Finding a crystal with a given ionisation energy among films that contain oxygen

Which of 9 films that contain oxygen has an ionisation energy of 7.241 eV, within 0.100 eV? The ionisation energy is calculated for one candidate at a time, with PBEsol in Quantum ESPRESSO. Earlier calculations provide the band gap. The table shows it for each candidate.

\begin{tabular}{lrrr}
\hline
candidate & crystal structure & film & band gap (eV) \\
\hline
Sc2Si2O7(110) & C2/m & 15.2 Å & 4.11 \\
Zr2Hf3O10(100) & – & 9 Å, Zr at the surface & 2.98 \\
NaNbO3(11-20) & R3c & 8.2 Å & 2.84 \\
PbHBrO(100) & Pnma & 3.6 Å & 2.60 \\
Hf3Ti2O10(100) & – & 9 Å, Ti at the surface & 1.56 \\
Mg4ZnO5(100) & C2/m & 12.9 Å & 0.25 \\
AlInO3(10-10) & P6\_3/mmc & 5.6 Å & 1.59 \\
NaLaO2(11-20) & R-3m & 7.3 Å & 2.44 \\
LiNbO2(11-20) & P6\_3/mmc & 7.2 Å & 0.33 \\
\hline
\end{tabular}

Earlier results for films that contain oxygen show that a larger band gap mostly goes with a higher ionisation energy. We use this to choose. First candidate: Hf3Ti2O10(100). Result: 5.894 eV. The result is below the target. We pick a crystal with a larger band gap. This is NaNbO3(11-20), at 2.84 eV. It gives 7.147 eV. So this is the crystal we wanted. It meets 7.241 eV.